# Crystals of four elements: selection of a crystal with a given basal-plane lattice thermal conductivity at 300 K

For 9 crystals of four elements, the task is to find one whose basal-plane lattice thermal conductivity at 300 K equals 28 W/(m K) within 4 W/(m K), by calculating the basal-plane lattice thermal conductivity at 300 K of single candidates in the unnamed code with r2SCAN.

The mean atomic mass of each candidate is already known and is listed below.

```
candidate           mean atomic mass (u)
Al3GaInN5 (R3m)                    33.55
Mg2ZnCdTe4 (P3m1)                  92.10
Ga6SbAs4P (P3m1)                   72.56
Al2GaInSb4 (P3m1)                  90.69
GaIn2As2P (I-4m2)                  80.03
Al3Ga2InP6 (P3m1)                  43.42
Mg2Zn2CdS5 (I-4m2)                 45.21
B5SbAsP3 (R3m)                     34.37
Al6SbAs3P2 (P3m1)                  47.53
```

For crystals of four elements, earlier results indicate that the basal-plane lattice thermal conductivity at 300 K is mostly lower where the mean atomic mass is higher. The candidates are chosen on this basis. A first calculation for B5SbAsP3 gave a basal-plane lattice thermal conductivity at 300 K of 206 W/(m K). Since the value was above the target, Mg2ZnCdTe4 was tried next, with a higher mean atomic mass of 92.10 u. The result was 6 W/(m K). A straight line through the last two results put the target at a mean atomic mass of about 85.75 u. Of the remaining candidates, Al2GaInSb4 came nearest (90.69 u) and gave 19 W/(m K). As the last result is too low, Ga6SbAs4P, with a lower mean atomic mass (72.56 u), was calculated next and gave 28 W/(m K). The value falls within the tolerance, so the search was stopped at this crystal.